Target: a mean nearest-neighbour distance of 2.283 Å for CaHfN2 (R-3m), within 0.001 Å. The setting varied is share of Hf replaced by Zr, and the mean nearest-neighbour distance is calculated with SOGGA using VASP. Runs are available only at 0, 33.3, 66.7 and 100 %.

A first calculation at 0 % returns 2.277 Å.
Too low at the extreme setting means every candidate left lies on one side of it. The next run uses 66.7 % and returns 2.283 Å.
The result meets the target (2.283 Å) within tolerance. Search complete.